### Finding a given formation energy among crystals that contain gallium

The question is which of 10 crystals that contain gallium has a formation energy of -1.3893 eV/atom, within 0.0700 eV/atom. The formation energy is calculated with PBEsol in Quantum ESPRESSO, one candidate at a time.

The table gives the known mean atomic mass of each candidate.

```
candidate	structure	mean atomic mass (u)
AlGa2InP4	P-4m2	50.64
YGa2InO6	R3	43.92
Li3AlGa2SO5	P1	24.94
GaIn3AsP3	Amm2	72.75
Al5GaSb4P2	Cm	62.80
Ca2GaSn	Amm2	67.15
Ga6SbAsP4	Pm	61.58
Ga4SbP3	P-43m	61.70
Ga4CO4	Cmc2_1	39.43
GaAgTeSe	P3m1	96.04
```

Among crystals that contain gallium, a higher mean atomic mass has mostly gone with a higher formation energy in earlier results. That guided the choice here. The search begins with GaAgTeSe, whose formation energy is -0.1455 eV/atom. Since the value is too high, the next choice is Ca2GaSn, whose mean atomic mass is lower at 67.15 u. The result is -0.6230 eV/atom. Too high. I moved to a lower mean atomic mass with AlGa2InP4 (50.64 u), which gives -0.3810 eV/atom. Against the rule of thumb, AlGa2InP4 moved the value away from the target. The mean atomic mass evidently does not decide alone. I continued from there. Since the value is too high, the next choice is Li3AlGa2SO5, whose mean atomic mass is lower at 24.94 u. The result is -1.9948 eV/atom. The linear estimate from the last two results is a mean atomic mass of about 34.58 u. The closest remaining candidate is Ga4CO4, at 39.43 u, giving -1.3812 eV/atom. This is the crystal I was looking for, so the search ends here.